Among 14 crystals that contain chlorine, which reaches a mean nearest-neighbour distance of 2.433 Å to within 0.030 Å? Calculations with VASP at the rev-vdW-DF2 level, one crystal at a time, decide it. The mean atomic mass is already known for all candidates:

| candidate | structure | mean atomic mass (u) |
|---|---|---|
| VCrCl2O2 | Pmm2 | 34.31 |
| ZrSnCl6 | P-31m | 52.83 |
| SnCl2 | fluorite | 63.20 |
| SnCl3 | P-31m | 56.27 |
| CuAuReCl6 | R3 | 73.27 |
| VInP2Cl2 | Pm | 49.77 |
| TeCl4 | I4_1/amd | 53.88 |
| FeCoPCl | Pmm2 | 45.30 |
| Cr2Cl3F3 | R3 | 33.42 |
| MnInPCl | R3m | 59.05 |
| CrNiBr3Cl3 | R3 | 57.09 |
| CdSnCl4 | C2/m | 62.15 |
| GaInSbCl | P3m1 | 85.44 |
| Cr2PCl | R3m | 42.60 |

For crystals that contain chlorine, earlier results mostly pair a higher mean atomic mass with a larger mean nearest-neighbour distance, and this guides the search.

Starting with CdSnCl4, the mean nearest-neighbour distance comes out as 2.699 Å. Too high. Next is FeCoPCl, with the lower mean atomic mass of 45.30 u, giving 2.179 Å. A linear estimate from the last two results points to a mean atomic mass near 53.53 u, so we take TeCl4 (53.88 u), the nearest remaining, and get 2.478 Å. By a straight line through the last two results, the target lies at a mean atomic mass of about 52.59 u. The closest remaining crystal, ZrSnCl6 (52.83 u), gives 2.533 Å. The result for ZrSnCl6 moved away from the target, against the rule of thumb, so the mean atomic mass is not all that counts. The search continues. Since the value is too high, we pick VInP2Cl2 with its lower mean atomic mass (49.77 u) and obtain 2.438 Å. This lies close enough to the target of 2.433 Å, which makes this crystal the answer.